### Determination of the share of Zn replaced by Mg at which Zn (hcp) attains a specified density of states near the Fermi level

The share of Zn replaced by Mg at which the density of states near the Fermi level of Zn (hcp) reaches 0.248 states/eV per atom, within 0.009 states/eV per atom, is sought. It is determined by calculations with LAK in VASP. Structural relaxation was carried out in advance with r2SCAN. Calculations are available only at the settings 0, 25, 50, 87.5 and 100 %.

A first calculation is made at 0 %, with the result 0.164 states/eV per atom. At the outermost setting used in the first run, the value came out too low, which leaves only the settings on one side. Of these, 50 % is taken next and gives 0.244 states/eV per atom. The target of 0.248 states/eV per atom is thus reached within the tolerance, and the search ends here.